The question is which of 11 films that contain niobium has a work function of 4.8 eV, within 0.1 eV. The work function is calculated one candidate at a time with r2SCAN in VASP.

The mean nearest-neighbour distance of each candidate is known from earlier calculations. The values are listed below.

| candidate | crystal structure | film | mean nearest-neighbour distance (Å) |
|---|---|---|---|
| TaNbAsP(010) | Cm | 6.7 Å | 2.482 |
| TaNbP2(010) | Imm2 | 8.4 Å | 2.460 |
| NbN(10-10) | NiAs type | 10.1 Å | 2.179 |
| Nb2CN(100) | Imm2 | 4.5 Å | 2.095 |
| Zr3HfNbN5(010) | Imm2 | 6.8 Å | 2.191 |
| NbAl3(100) | I4/mmm | 7.6 Å | 2.686 |
| TaNbC(11-20) | P3m1 | 7.8 Å | 2.119 |
| NbSiC2(11-20) | R3m | 9.6 Å | 1.907 |
| TiNbO4(100) | I-4m2 | 5.9 Å | 1.902 |
| Ti2NbCN2(010) | Imm2 | 8.6 Å | 2.056 |
| Nb3MoCN2(100) | I4mm | 8.7 Å | 2.116 |

Earlier results indicate a rule for films that contain niobium. Those with a larger mean nearest-neighbour distance mostly show a larger work function. The search relies on this rule.

The search begins with TaNbC(11-20), which gives a work function of 3.5 eV.

The target is higher than this result. A candidate with a larger mean nearest-neighbour distance is therefore chosen. TaNbAsP(010), at 2.482 Å, gives 4.8 eV.

The tolerance is met by this crystal. The search took two runs in total.